Which of 9 bismuth-doped crystals has a substitution energy of 4.229 eV, to within 0.200 eV? To answer this, candidates are calculated one after another with PBEsol in the unnamed code.

The table below lists the distance to the site's neighbours of the candidates, taken from earlier calculations.

```
candidate   crystal structure                      defect  mean distance to neighbours (Å)
BaZnPdSb2              P4/nmm  Bi-doped, cell of 30 atoms                            2.797
ZrO2                   rutile  Bi-doped, cell of 24 atoms                            2.216
Cd2TeSe                  P3m1  Bi-doped, cell of 32 atoms                            2.973
Ta2VO6               P4_2/mnm  Bi-doped, cell of 36 atoms                            2.273
InP               zinc blende  Bi-doped, cell of 32 atoms                            2.748
PdPtGe                     Pm  Bi-doped, cell of 27 atoms                            2.780
CdCu2SnSe4              I-42m  Bi-doped, cell of 32 atoms                            2.757
W2Mo3Si3                 Ibam  Bi-doped, cell of 32 atoms                            2.706
ZrGeO4                 P4/nbm  Bi-doped, cell of 24 atoms                            2.102
```

Among bismuth-doped crystals, a larger distance to the site's neighbours has in earlier results mostly gone with a lower substitution energy, and the selection is guided accordingly.

The first candidate is Bi-doped BaZnPdSb2, with a calculated substitution energy of 0.358 eV. The value is below the target. A smaller distance to the site's neighbours is therefore sought, and Bi-doped Ta2VO6 (2.273 Å) is calculated next, giving 4.366 eV. This crystal therefore meets the target of 4.229 eV, and the search concludes after two runs.